Calculations with LDA in the unnamed plane-wave code were used to determine the biaxial strain in the (010) plane at which Ga2In3As2P3 (Imm2) attains a strain normal to the plane of -0.5 %, within 0.1 %. Within this study, runs can be made at -1.5, -0.75, +0.75 and +1.5 % and at no other setting.

At +1.5 %, the initial calculation yields -0.9 %.

At this stage the result was too low. It is known that a crystal that is stretched in a plane usually gets thinner across it, so +0.75 % was chosen next, giving -0.5 %. Since this result is within the tolerance, no further runs were needed. In total, the search took two runs.